I sought, among 10 crystals of space group Cmmm, a crystal with a minimum direct gap of 3.3 eV within 0.1 eV. The minimum direct gap was computed with PBEsol in PySCF, one candidate at a time. Before these calculations, I relaxed the structures with a different method, r2SCAN.

The table below gives the mean atomic mass of every candidate, which was known before the search began.

```
candidate  mean atomic mass (u)
Sc3GaN4                    32.6
HfSi2SnO8                  40.1
SrCaZr2O6                  40.6
CaZr2PbO6                  52.6
Si2GeSnO8                  31.3
La4TeSO4                   77.9
BaCaZr2O6                  45.6
Sc3AlN4                    27.2
Sc3InN4                    38.2
Si2SnPbO8                  42.5
```

In earlier results for crystals of space group Cmmm, the mean atomic mass and the minimum direct gap have mostly risen together, a higher mean atomic mass going with a larger minimum direct gap. I follow this trend in picking the next candidate. The search starts with HfSi2SnO8. Its minimum direct gap is 2.7 eV. Since the value falls short of the target, the next candidate should have a higher mean atomic mass. I chose BaCaZr2O6 (45.6 u) and obtained 3.2 eV. This is the crystal I was looking for, so the search ends here, after two runs.